Band gap of crystals that contain lithium: search for a target value

Among 10 crystals that contain lithium, one with a band gap of 0.8 eV, to within 0.1 eV, is sought. Each candidate is calculated in turn with r2SCAN in the unnamed plane-wave code. The following values of formation energy come from earlier calculations on the candidates.

```
candidate    structure  formation energy (eV/atom)
Li2InPt          F-43m                     −0.6321
LiCuS         P4_2/mmc                     −0.8349
LiCuHgPbTe4        I-4                     −0.3395
LiTaCu2S4        P-42m                     −0.9475
LiCr3O8           Pnnm                     −2.0279
LiMg14Zr          Amm2                      0.0314
LiAg3         P6_3/mmc                     −0.1117
Li9Bi2Sb          Immm                     −0.6598
CsLiWO4          F-43m                     −2.4195
Li2MgSb         P4/mmm                     −0.4846
```

Among crystals that contain lithium, a higher formation energy has mostly gone with a smaller band gap in earlier results. The search uses this to pick the next candidate.

The search starts with LiAg3, which gives 0.0 eV. The target lies above this value, so Li2MgSb, at a lower formation energy of −0.4846 eV/atom, is calculated next: 0.0 eV. This is too low, so a crystal with a lower formation energy is next: LiCuS, at −0.8349 eV/atom. It gives 0.8 eV. This is the crystal sought. The search took three runs.